Which of 11 crystals of space group C2/m had a band gap of 2.90 eV, within 0.10 eV? We calculated one candidate after another with LDA in Quantum ESPRESSO.

The mean nearest-neighbour distance of each candidate was known from earlier calculations:

```
candidate    mean nearest-neighbour distance (Å)
YSc5N6                                      2.20
Sr2ZrHfS4O2                                 2.35
Sc3AlIn2N6                                  2.15
TaP2                                        2.43
TiO2                                        1.84
LiNbO3                                      1.96
In2Si2O7                                    1.71
YScInN3                                     2.23
Sc2AlIn3N6                                  2.16
Ga2O3                                       1.85
ScAlInN3                                    2.08
```

For crystals of space group C2/m, a larger mean nearest-neighbour distance had mostly come with a smaller band gap in earlier results, so the search followed that trend.

We started with TaP2, which gave 0.00 eV. Too low: the next choice was Ga2O3, whose mean nearest-neighbour distance was smaller at 1.85 Å. The result was 2.46 eV. A linear estimate from the last two results gave a mean nearest-neighbour distance of about 1.75 Å. The closest remaining candidate was In2Si2O7 (1.71 Å), which gave 3.12 eV. From a straight line through the two latest results, the target lay near a mean nearest-neighbour distance of 1.76 Å. We took TiO2, at 1.84 Å, and obtained 2.84 eV. With this result the crystal was identified, and the search was complete.